Finding the share of As replaced by P at which Al4SbAs3 (Pmm2) reaches a given band gap

We wish to determine the share of As replaced by P for which Al4SbAs3 (Pmm2) has a band gap of 0.849 eV, allowing a tolerance of 0.010 eV. Each trial is a calculation with PBE, carried out in Quantum ESPRESSO 7.5. The search is restricted to the settings at which runs can be performed, namely 0, 33.3, 66.7 and 100 %.

We begin at 66.7 %, which yields 0.607 eV. Because the value is too low and its dependence on the setting is not yet known, a second run follows at 100 %. It gives 0.543 eV.

The value has moved the wrong way, so the next setting, 33.3 %, lies on the other side. It gives 0.757 eV. Drawing a straight line through the two most recent points, we expect the target at roughly 5 %. The closest setting we can use is 0 %. It gives 0.843 eV. This agrees with the target within the tolerance, and the search concludes.